Searching crystals of space group R-3m that contain nitrogen for a target effective electron mass

The target is an effective electron mass of 0.35 mₑ, within 0.01 mₑ. There are 10 crystals of space group R-3m that contain nitrogen to choose from. Candidates are calculated one by one, using PBEsol in SIESTA 5.4.2. For each candidate, the minimum direct gap has already been calculated. The values are collected below.

\begin{tabular}{lr}
\hline
candidate & minimum direct gap (eV) \\
\hline
NaTaN2 & 1.85 \\
Hf5GeN8 & 0.76 \\
Y6ScInN8 & 0.78 \\
ScAl2InN4 & 2.32 \\
YGaN2 & 1.84 \\
Li9P2N & 1.37 \\
Y2ScInN4 & 1.43 \\
Sc4InN5 & 1.34 \\
YInN2 & 1.78 \\
NaN3 & 4.23 \\
\hline
\end{tabular}

For crystals of space group R-3m that contain nitrogen, earlier results link two properties. When the minimum direct gap is larger, the effective electron mass is mostly larger. The search follows this trend.

The first candidate is Y2ScInN4. Its effective electron mass comes out at 0.38 mₑ.

The value is too high. The next crystal, Li9P2N, has a smaller minimum direct gap: 1.37 eV. It gives 0.37 mₑ.

Too high. The next candidate needs a smaller minimum direct gap. That is Sc4InN5, at 1.34 eV. Its result is 0.35 mₑ.

The value lies within the tolerance. The crystal we wanted has been found.